A search among crystals that contain tin for a given minimum direct gap

Among 9 crystals that contain tin, a crystal is sought whose minimum direct gap lies within 0.1 eV of 0.8 eV. The minimum direct gap is obtained candidate by candidate from PBE+D3(BJ) calculations in the unnamed code.

Earlier calculations provide the mean nearest-neighbour distance for every candidate, as set out in the following table.

\begin{tabular}{lr}
\hline
candidate & mean nearest-neighbour distance (Å) \\
\hline
MgSn3O4 (Pmm2) & 2.11 \\
HfSn2SeS5 (P3m1) & 2.59 \\
PtSnS4 (C2/m) & 2.43 \\
MgSnO2 (P2\_1/m) & 2.04 \\
Sn3Se2S4 (P-1) & 2.61 \\
ZrSn2Se3S3 (P3m1) & 2.63 \\
Sn3Se5S (Cm) & 2.68 \\
MgSn5O6 (Cm) & 2.13 \\
Sn3SeS5 (P3m1) & 2.60 \\
\hline
\end{tabular}

Earlier results for crystals that contain tin show that those with a larger mean nearest-neighbour distance mostly have a smaller minimum direct gap, and this guides the choice of candidates.

The search started from MgSnO2, for which the calculated minimum direct gap is 2.4 eV.

Since the value exceeds the target, the next candidate was chosen with a larger mean nearest-neighbour distance. This is Sn3Se5S, at 2.68 Å, and the result was 0.6 eV.

The last two results, taken on a straight line, point to a mean nearest-neighbour distance of approximately 2.61 Å. This is best matched among the remaining crystals by Sn3Se2S4, with 2.61 Å. The result was 1.1 eV.

Joining the last two results by a straight line gives a mean nearest-neighbour distance of about 2.65 Å for the target. Among those left, ZrSn2Se3S3 (2.63 Å) is nearest, and its result was 1.1 eV.

The search has concluded without a match. On the basis of the results so far and the rule that guided the search, the wanted crystal should have a mean nearest-neighbour distance between 2.63 Å and 2.68 Å, but none of the untried candidates falls in that interval. The closest result was that of Sn3Se5S, at 0.6 eV.